We search 9 crystals that contain bromine for an effective electron mass of 0.366 mₑ, allowing 0.010 mₑ either way. One candidate at a time, the effective electron mass is calculated with PBE in PySCF 2.15.1. The crystal structures had been relaxed beforehand with PBEsol. Earlier calculations give us a starting point: the minimum direct gap of each candidate, shown in the table below.

```
candidate    structure  minimum direct gap (eV)
Cs2Pb2BrCl5       Cmmm                    1.858
RbPbI2Br        P4/mmm                    0.994
CsPbIBrCl         Pmmm                    1.320
CsPbBrCl2       P4/mmm                    1.443
Tl3Br2Cl         P-6m2                    1.841
RbBr2F          P4/mmm                    1.532
CsGeBrCl2       P4/mmm                    0.359
Cs3I2Br         I4/mmm                    4.022
CaBr2             Pnnm                    4.614
```

Earlier results show that, for crystals that contain bromine, the effective electron mass is mostly larger where the minimum direct gap is larger. This is the rule we use to pick candidates.

The search opens with RbPbI2Br, whose calculated effective electron mass is 0.128 mₑ.

That is too low, so next we take a crystal with a larger minimum direct gap: Cs2Pb2BrCl5, whose minimum direct gap is 1.858 eV. It gives 0.265 mₑ.

The value lies below the target, so we turn to Cs3I2Br, whose minimum direct gap of 4.022 eV is larger. It comes out at 0.371 mₑ.

This is the crystal that meets the target, found after three runs.